Pressure required for a target lattice parameter a in Al3InAs4 (P-43m)

The question is which pressure brings the lattice parameter a of Al3InAs4 (P-43m) to 5.792 Å, within 0.007 Å. Calculations with MACE-MPA-0 in MACE answer it. Runs are available only at 0, 1.5, 3 and 6 GPa.

The search begins at 0 GPa, with a result of 5.829 Å. The result so far is too high, and pressure usually shortens the lattice parameters. This points to 1.5 GPa, which gives 5.791 Å. The result lies within tolerance. Total: two runs. By interpolation, the value 5.792 Å is reached at about 1.46 GPa.